## Finding the biaxial strain in the (001) plane that gives ZnGa2S4 (I-4) the wanted density

The question was which biaxial strain in the (001) plane brings the density of ZnGa2S4 (I-4) to 3.72 g/cm³, give or take 0.01 g/cm³. I answered it with r2SCAN runs in GPAW 26.7.0. Keep in mind that the settings are limited to -2, -1, 0, +1 and +2 %.

I began with a run at 0 %. It came out at 3.76 g/cm³. We are too high at this point. It is known that stretching a crystal usually lowers its density. That points to +1 %, which gives 3.73 g/cm³. This lies within the tolerance of the target. The search took two runs.